### Finding the biaxial strain in the (10-10) plane that gives Si3Ge3N8 (R3) a chosen band gap

In this example we want to find the biaxial strain in the (10-10) plane at which the band gap of Si3Ge3N8 (R3) comes to 4.0 eV, within 0.1 eV. We answer this with calculations using HSE06@PBE in GPAW 26.7.0. The structures used here were not relaxed with the same method but had been relaxed beforehand with PBE. Only -1.2, 0, +1.2 and +2.4 % are available as settings for the runs, and any answer must be chosen from among them.

We begin with a first run at -1.2 %, which gives 4.5 eV. Since the first run sat at the edge of the available settings and its value was too high, all remaining candidates lie on one side. Of these, +1.2 % comes next, and it gives 4.0 eV. The result lies within the tolerance, which means the search is finished. Reaching 4.0 eV took two runs.